In this example we had 14 crystals of space group I4/mmm and wanted to find one with a density of 6.6 g/cm³, within 0.4 g/cm³. We calculated the density with rev-vdW-DF2 in VASP 6.6.1, one candidate at a time. To guide the search, we used the mean atomic mass, which was already known for all candidates. The table below gives it.

| candidate | mean atomic mass (u) |
|---|---|
| LiMg2P2 | 23.5 |
| Mg3Cu2Cl2O4 | 30.4 |
| SnSe | 98.8 |
| Ni2Pt | 104.2 |
| TiGa3 | 64.3 |
| Na2La2AsCl5 | 57.6 |
| ZnSn4S5 | 70.1 |
| Ti2Pd | 67.4 |
| LuCu2Si2 | 71.6 |
| CaCu2Si2 | 44.7 |
| ZnSn2Se3 | 90.0 |
| Pt2Sn | 169.6 |
| Sr3Co2Cl2O5 | 44.3 |
| Mg2CuCl2O2 | 30.7 |

We used a trend seen in earlier results for crystals of space group I4/mmm: those with a higher mean atomic mass mostly had a higher density. This guided which candidate we picked. As the first candidate we took LuCu2Si2. The result was 7.9 g/cm³. The last value was too high, so we looked for a lower mean atomic mass. With 57.6 u, Na2La2AsCl5 fit, and it gave 3.0 g/cm³. A straight line through the last two results gave about 67.9 u for the mean atomic mass we needed. The closest candidate still available was Ti2Pd, at 67.4 u, and it gave 7.1 g/cm³. A straight line through the last two results put the target at a mean atomic mass of about 66.2 u. Of the candidates left, TiGa3 came nearest (64.3 u), and it gave 6.8 g/cm³. The value lay within the tolerance, so this crystal was the one, and the search was complete after four runs.